MACE-MPA-0 calculations with MACE locate the thickness of a film with (100) faces giving LiFeAs (P4/nmm) a surface energy of 1.055 J/m² (tolerance 0.005 J/m²). Calculations are available only at 3.7, 5.6, 7.5 and 9.3 Å.

The first run, at 7.5 Å, gives 1.032 J/m². Too low, but the trend is not yet known. A second run at 3.7 Å yields 1.100 J/m².

Since the results at 3.7 Å and 7.5 Å enclose the target, we calculate at 5.6 Å and obtain 1.058 J/m². This is within tolerance, and the search ends.